## Adjusting the biaxial strain in the (001) plane to reach a set volume per atom in Al4GaP5 (Cm)

To establish the biaxial strain in the (001) plane that gives Al4GaP5 (Cm) a volume per atom of 21.4 Å³ (tolerance 0.1 Å³), a series of GFN1-xTB calculations was performed with tblite. Runs are available at -2, -1, 0, +1 and +2 % and at no other settings.

The first calculation, at 0 %, gave 21.6 Å³.

It is known that stretching a crystal usually gives it more volume. With the current value too high, the search moved to -1 %, where the result was 21.4 Å³. The result is within the tolerance, and no further runs were needed. In total the search took two runs.